# The biaxial strain in the (001) plane required for a target minimum direct gap of SiO2 (I-42d)

The minimum direct gap of SiO2 (I-42d) should reach 7.572 eV, within 0.009 eV. The biaxial strain in the (001) plane needed for this is found from HSE06@PBE calculations in GPAW. The geometries used here had been relaxed with PBEsol. Calculations are available only at the following settings: -1, 0, +1 and +2 %.

At 0 %, the first run yields 7.628 eV. Since the value is too high and its trend unknown, a second run is made at −1 %. It yields 7.684 eV. A straight line through the last two runs reaches the target at about +1.0 %. The nearest available setting, +1 %, gives 7.572 eV. The value falls inside the tolerance around the target, 7.572 eV, and the search ends.